Searching films with (11-20) faces for a wanted ionisation energy

Out of 9 films with (11-20) faces, we want the one with an ionisation energy of 5.02 eV, within 0.03 eV. Calculations use PBE in VASP and treat one candidate at a time. Keep in mind that the geometries come from a PBEsol relaxation carried out beforehand.

From earlier calculations we have the following values of band gap for the candidates.

```
candidate           crystal structure              film  band gap (eV)
AlGa4Sb5(11-20)                   R3m             8.7 Å          0.582
AlB2Sb2As(11-20)                 P3m1             7.6 Å          0.405
GaInSb2(11-20)                   P3m1             4.5 Å          1.276
Cd2HgTe2Se(11-20)                P3m1             4.5 Å          1.697
LiNbO2(11-20)                P6_3/mmc             7.2 Å          0.352
Li2NbBiO6(11-20)                  R-3             7.8 Å          1.081
Al2Ga2InSb5(11-20)                R3m             4.4 Å          1.178
Pb2TeSe(11-20)                   R-3m             8.9 Å          0.944
Ge3Sn(11-20)                     P3m1  10.4 Å, H-capped          0.830
```

Earlier results for films with (11-20) faces show that those with a larger band gap mostly have a higher ionisation energy. We use this to decide which candidate to try next.

1. Starting with Cd2HgTe2Se(11-20), we find an ionisation energy of 5.29 eV.
2. The value exceeds the target, so GaInSb2(11-20), with a smaller band gap of 1.276 eV, comes next and gives 5.01 eV.

So this is the crystal we were looking for.